# Finding the shear strain between [100] and [001] that gives Pb2SeS (P4/nmm) the wanted band gap

The band gap of Pb2SeS (P4/nmm) depends on the shear strain between [100] and [001]. Target: 0.30 eV, tolerance 0.01 eV. Each run is an LDA (VWN) calculation in FLEUR MaX-R8.1. The input structures had already been relaxed using rVV10. Results can be obtained only for 0, +0.75, +1.5 and +2.25 %.

Start at +1.5 %. Result: 0.26 eV. The result falls short. A second setting is needed to see the slope. At +0.75 % we get 0.30 eV. That meets the target of 0.30 eV within the tolerance. No further runs are needed.